Finding a crystal with a target density among crystals that contain cadmium

To find which of 11 crystals that contain cadmium has a density of 4.803 g/cm³, within 0.200 g/cm³, we run PBEsol calculations in Quantum ESPRESSO on one candidate at a time. We already have the mean atomic mass for all of them, as listed below.

```
candidate                   mean atomic mass (u)
CdAu2GeTe4 (I-42m)                        136.17
K2CdH4 (I4/mmm)                            27.81
ZnAlGa3CdO8 (R3m)                          38.71
Cd3Te2Se (P-3m1)                          111.90
CdCu2SnSe4 (I-42m)                         84.26
Zn3CdSe2S2 (Cmm2)                          66.33
Zn3Cd2Te2S3 (R3m)                          77.23
Mg7CdTe2S6 (P3m1)                          45.63
MgZn3Cd3Se7 (R3m)                          79.32
NaCdCl3 (cubic perovskite)                 48.35
CsCdBr3 (P6_3/mmc)                         97.01
```

Earlier results show a rule for crystals that contain cadmium: if the mean atomic mass is higher, the density is mostly higher too. The choice follows this rule. The calculation for NaCdCl3, the first candidate, gives 2.966 g/cm³. Since the value is too low, the next candidate has a higher mean atomic mass: CdCu2SnSe4 with 84.26 u, giving 5.824 g/cm³. From the last two results, a linear estimate gives a mean atomic mass of about 71.43 u. We take Zn3CdSe2S2, the nearest remaining crystal at 66.33 u, and get 4.993 g/cm³. This crystal meets the target within the tolerance, and the search ends after three runs.